## Search over biaxial strain in the (001) plane for a target mean nearest-neighbour distance of AlIn2SbAs2 (I-4m2)

At which biaxial strain in the (001) plane does the mean nearest-neighbour distance of AlIn2SbAs2 (I-4m2) come to 2.6123 Å? The tolerance is 0.0020 Å. Runs are done with PBE in VASP 6.6.1. Calculations can be done for -3, -2, -1 and 0 % and for no other settings.

The search starts at 0 %, which gives 2.6354 Å.

The value so far is too high. It is known that stretching a crystal usually moves its atoms apart. So the next setting is -2 %. It gives 2.6176 Å.

The last two points on a straight line give about -2.6 % for the target. The run goes to -3 %, the nearest option, and gives 2.6089 Å.

No setting reaches the target of 2.6123 Å. The neighbouring settings -3 % and -2 % give results on either side of it. Neither result is within the tolerance. The closer one is -3 %, with 2.6089 Å. A straight line between the two results reaches the target at about -2.6 %.